Among 9 crystals of four elements, one with an elastic constant C33 of 392.4 GPa within 20.0 GPa is the goal. We compute the elastic constant C33 candidate by candidate with r2SCAN in VASP. Earlier calculations give the mean nearest-neighbour distance of each candidate, as the table below lists.

| candidate | mean nearest-neighbour distance (Å) |
|---|---|
| KHf2BiO6 (P4/mmm) | 2.2004 |
| ZrHfCN (P4/mmm) | 2.3050 |
| GaIn2Sb2P (I-4m2) | 2.6324 |
| ZrMoCN (P4/mmm) | 2.2184 |
| AlIn2AsP2 (I-4m2) | 2.4904 |
| BaTaPO2 (P4/mmm) | 2.3366 |
| Zr2SiGeO8 (I-4m2) | 1.7600 |
| Ca6SiGeO2 (P4/mmm) | 2.5499 |
| In3CuP2Te2 (P-4m2) | 2.5727 |

The choice follows a trend from earlier results for crystals of four elements: those with a larger mean nearest-neighbour distance mostly have a lower elastic constant C33. We begin with In3CuP2Te2 and obtain 81.8 GPa. That is too low, so the next candidate has a smaller mean nearest-neighbour distance: KHf2BiO6, at 2.2004 Å. It gives 383.8 GPa. This meets the target of 392.4 GPa, so this crystal is the one sought.